**The strain along [0001] under uniaxial stress at which ThAl2 (P6/mmm) attains a given volume per atom**

The strain along [0001] under uniaxial stress is sought at which ThAl2 (P6/mmm) has a volume per atom of 22.92 Å³, within 0.02 Å³, using calculations with PBEsol in VASP 6.6.1. Calculations are available only at -1.2, 0, +1.2 and +2.4 %.

A first calculation at 0 % gives 22.81 Å³. The value so far is too low. Since stretching a crystal usually gives it more volume, the next setting is +2.4 %, which gives 23.05 Å³. Drawn through the last two runs, a straight line meets the target at about +1.1 %. The next run is at +1.2 %, the nearest setting, and gives 22.92 Å³. With this value inside the tolerance, no further runs are needed.